# Finding the strain along [1-100] under uniaxial stress at which Ti5NbC3N3 (P3m1) reaches a given volume per atom

I looked for the strain along [1-100] under uniaxial stress at which the volume per atom of Ti5NbC3N3 (P3m1) comes to 9.98 Å³, within 0.01 Å³, using MACE-MPA-0 in MACE 0.3.16. Settings other than -3, -2, -1 and 0 % cannot be run.

The first run, at 0 %, gives 10.03 Å³. The value so far is too high. Since stretching a crystal usually gives it more volume, the next run was -1 %, which gave 9.98 Å³. This meets the target of 9.98 Å³ within the tolerance, and the search stops after two runs.